# Finding the share of Te replaced by Se that gives Bi2Te2S (R-3m) a chosen lattice parameter c

Suppose we want the lattice parameter c of Bi2Te2S (R-3m) to be 10.45 Å, within 0.03 Å. At which share of Te replaced by Se does this happen? We find out through calculations with r2SCAN+D3(BJ), run in VASP. Only 0, 25, 50, 75 and 100 % are available as settings for the runs, and any answer must be chosen from among them.

At 100 %, the starting point of the search, the result is 9.92 Å.

Since the first run sat at the edge of the available settings and its value was too low, all remaining candidates lie on one side. Of these, 75 % comes next, and it gives 10.09 Å.

If we draw a straight line through the two most recent results, it meets the target near 22 %. We therefore run at 25 %, the closest available setting, and get 10.35 Å.

A linear estimate from the last two runs points to roughly 6 %. The nearest setting we can use is 0 %, which gives 10.44 Å.

The result lies within the tolerance, which means the search is finished. Reaching 10.45 Å took four runs.